# Screening crystals that contain sulfur for a target effective electron mass

Which of 13 crystals that contain sulfur has an effective electron mass of 0.135 mₑ, within 0.020 mₑ? To find out, we calculate the effective electron mass of one candidate after another with PBE+D4 in CP2K. Earlier calculations provide the minimum direct gap for every candidate, as summarised below.

| candidate | minimum direct gap (eV) |
|---|---|
| MgHgS2 (P-4m2) | 1.1 |
| In2SeS (P-3m1) | 0.5 |
| ZnCd5Se3S3 (P3m1) | 0.6 |
| Al2SeS (R3m) | 2.3 |
| La2Se2S (P-6m2) | 1.4 |
| MgZn2Se2S (I-4m2) | 1.8 |
| NaLi2Bi3S6 (C2/m) | 1.4 |
| Zn3HgSe2S2 (P3m1) | 0.7 |
| MgCdS2 (R-3m) | 1.6 |
| Cd5Se2S3 (R3m) | 0.6 |
| In2SeS (P-6m2) | 0.4 |
| Al4TeSeS2 (R3m) | 1.1 |
| Sr2SeSO2 (Cc) | 1.1 |

In earlier results for crystals that contain sulfur, crystals with a larger minimum direct gap were mostly found to have a larger effective electron mass. This is taken into account when selecting the next candidate. We start with ZnCd5Se3S3, which gives 0.090 mₑ. This is too low, so a crystal with a larger minimum direct gap is next: Zn3HgSe2S2, whose minimum direct gap is 0.7 eV. It gives 0.087 mₑ. For Zn3HgSe2S2 the value moved the wrong way, which shows that the minimum direct gap is not the only factor. The search continues from here. Since the value is too low, the next candidate is MgHgS2, with a larger minimum direct gap of 1.1 eV. Its result is 0.146 mₑ. The search is complete after three runs, with this crystal as the result.